## A chosen volume per atom for Al4SbAs3 (Pmm2), reached by varying the share of Sb replaced by P

We look for the share of Sb replaced by P that brings the volume per atom of Al4SbAs3 (Pmm2) to 24.36 Å³ (tolerance 0.10 Å³), calculating with PBE in VASP. Calculations can be done at 0, 33.3, 66.7 and 100 % and at no other setting.

A first run at 66.7 % comes out at 23.56 Å³. That is too low. One run alone does not tell which way to go, so the next is at 33.3 %. It gives 24.32 Å³. This meets the target, and we stop.